Which of 15 crystals that contain germanium has a minimum direct gap of 3.613 eV, to within 0.100 eV? To find out, the minimum direct gap is calculated for one candidate at a time with PBEsol in GPAW 26.7.0. Earlier calculations already give the volume per atom of each candidate, as the table below shows.

| candidate | structure | volume per atom (Å³) |
|---|---|---|
| ZrGeO4 | I-4m2 | 12.41 |
| ZrSiGePbO8 | P2 | 10.66 |
| Ba3GeTe4 | Pm-3m | 38.90 |
| Si3Ge2 | Cm | 21.17 |
| K3AuGe4 | Pmmn | 29.70 |
| BaSrZrGeO6 | F-43m | 12.76 |
| GeSnO4 | I4_1/a | 10.39 |
| Si5Ge3 | Cmm2 | 21.10 |
| ZrGeO4 | P4/nbm | 10.26 |
| Ge2Bi2Te5 | Cm | 31.17 |
| CsTlGe2Cl6 | P4/mmm | 27.58 |
| PtGeO3 | Cc | 11.74 |
| Si3GeO8 | Pmmm | 8.34 |
| HfGeO3 | Amm2 | 13.81 |
| HfGeN2O | Cc | 17.24 |

The choice is guided by what earlier results show for crystals that contain germanium: those with a larger volume per atom mostly have a smaller minimum direct gap.

Beginning with ZrSiGePbO8, we obtain a minimum direct gap of 1.646 eV. That is too low, so the next candidate should have a smaller volume per atom: Si3GeO8, with 8.34 Å³. It gives 3.728 eV. A straight line through the last two points suggests a volume per atom near 8.47 Å³. Of those left, ZrGeO4 (P4/nbm) (10.26 Å³) comes closest, and yields 3.596 eV. With that result, the search has found its crystal, after three runs.